To find at which biaxial strain in the (001) plane the strain normal to the plane of TaWMo (Fmm2) comes to 0.718 %, within 0.100 %, we ran calculations with EAM in LAMMPS. Calculations can be run only at the following settings: -1.6, -0.8, +0.8 and +1.6 %.

At +0.8 %, the first calculation gives -0.704 %. With the result too low, the choice of the next setting follows from the fact that a crystal that is stretched in a plane usually gets thinner across it. Running -0.8 % gives 0.705 %. With this result inside the tolerance, the search for 0.718 % is complete after two runs.